I want to find the biaxial strain in the (100) plane at which HfPdSe4 (P2/m) has a volume per atom of 22.99 Å³, within 0.05 Å³. For this, I run rev-vdW-DF2 calculations in VASP. The set of settings I can compute is fixed to -3, -1.5, 0, +1.5 and +3 %, and no other setting can be checked.

Run 1 is at 0 %. It gives 22.68 Å³.

The result so far is too low. Since stretching a crystal usually gives it more volume, I move to +3 %, which gives 23.23 Å³.

I estimate the target at about +1.7 % with a straight line through the previous two runs. Running at +1.5 %, the nearest setting, I obtain 22.96 Å³.

That meets the target of 22.99 Å³ within the tolerance, and the search ends after three runs.